Among 11 crystals that contain aluminium, we look for one with a longitudinal speed of sound of 5.46 km/s within 0.09 km/s, calculating candidates one at a time with PET-OMat-S in UPET. The mean atomic mass of each candidate is already known:

| candidate | mean atomic mass (u) |
|---|---|
| Al5InAs4P2 (Pmm2) | 51 |
| TiAl2Cu (R3m) | 41 |
| Sc5AlInN7 (Cm) | 33 |
| Al2CuAsS2 (I-4m2) | 43 |
| Cr2Al (I4/mmm) | 44 |
| AlCuIr (Pmmm) | 94 |
| Al3Co2Ag (P2/m) | 51 |
| Al5RhMo2 (P4/mmm) | 54 |
| NaAl2AgTe4 (I-4) | 87 |
| AlGa2As2N (Pm) | 55 |
| TiAlIn4As5P (Cm) | 78 |

Previous results for crystals that contain aluminium link a higher mean atomic mass mostly to a lower longitudinal speed of sound, and the choice is based on this. The search begins with Cr2Al, with a longitudinal speed of sound of 6.51 km/s. This is too high, so a crystal with a higher mean atomic mass follows: AlGa2As2N (55 u), which gives 5.44 km/s. This result is within tolerance of the target, so this is the crystal sought.